We now ask at which pressure the density of ZnSe (zinc blende) reaches 5.447 g/cm³, to within 0.008 g/cm³, and we answer this with calculations using PBEsol in the unnamed plane-wave code. The only settings at which we can run the calculation are 0, 0.5, 1 and 2 GPa.

At 0.5 GPa, the first calculation gives a value of 5.402 g/cm³. We know that pressure raises the density. With the current value too low, this points us toward 1 GPa, and the run there gives 5.442 g/cm³. That falls within the tolerance, so no further runs are needed, and the search is complete after two runs.